### The effective hole mass of crystals that contain caesium and the search for a match

Which of 12 crystals that contain caesium has an effective hole mass of 1.301 mₑ, within 0.100 mₑ? We calculate the effective hole mass for one candidate at a time, with PBEsol in the unnamed code. Earlier calculations supply one number per candidate: its band gap. The table gives these numbers.

```
candidate              structure  band gap (eV)
Cs2Sn2O3                    R-3m            0.9
Cs4GeSnICl11                  Cm            1.6
Cs2Pb2IBr2Cl3               Pmm2            1.5
Cs2PtCl6                   Fm-3m            2.0
CsPbF3          cubic perovskite            2.6
Cs3La2LuS6                  C2/m            2.2
Cs2GePbCl6                 Fm-3m            1.2
Cs3As5O9                    P31m            3.1
Cs2Sn2Br3Cl3                Pmm2            0.4
CsRbPb2IBr2Cl3              Pmm2            1.6
CsKAs2F12                    P-1            5.4
CsK3Tl4O4                     P1            1.2
```

Earlier results for crystals that contain caesium show a pattern. Those with a larger band gap mostly have a larger effective hole mass. This guides the choice of the next candidate.

1. We start with Cs2GePbCl6. The result is 0.120 mₑ.
2. That is too low. So the next crystal should have a larger band gap. We pick Cs2PtCl6, with 2.0 eV. It gives 3.310 mₑ.
3. Draw a straight line through the last two points. It reaches the target at a band gap of roughly 1.5 eV. Cs2Pb2IBr2Cl3, at 1.5 eV, is the closest match left. It gives 0.199 mₑ.
4. The result is below the target. We turn to a crystal with a larger band gap: Cs4GeSnICl11, at 1.6 eV. Its result is 1.255 mₑ.

So the search has found its crystal. It took four runs.